The question is at which pressure the Fermi velocity of MgAg (CsCl type) comes to 12.84 ×10⁵ m/s, within 0.01 ×10⁵ m/s. It is settled by PBEsol calculations run in VASP. The settings open to us are limited to 0, 4, 8 and 12 GPa.

First run at 0 GPa gives 12.72 ×10⁵ m/s.

The first run used an extreme setting and gave a value that is too low, so only settings on one side remain. Next is 4 GPa, which gives 12.84 ×10⁵ m/s.

Target reached within the tolerance after two runs, so no further runs are needed.